Target: a minimum direct gap of 2.53 eV for SrSb2O6 (P-31m), within 0.01 eV. The setting to vary is the strain along [0001] under uniaxial stress. All runs use PBE+D3(BJ) in CP2K. The search is limited to -3, -2, -1 and 0 %. Runs cannot be made at any other setting.

The first run is at 0 %. It gives 2.62 eV.

No setting lies past the one used first. That first value was too high. The search can therefore move in one direction only. It moves to -1 %, which gives 2.58 eV.

The last two runs define a straight line. It meets the target near -2.3 %. The run is made at -2 %, the nearest setting, and gives 2.53 eV.

This is within the tolerance. The search ends.

The runs above are summarized in the table below. They are listed in the sequence in which they were run.

| strain (%) | minimum direct gap (eV) |
|---|---|
| 0 | 2.62 |
| -1 | 2.58 |
| -2 | 2.53 |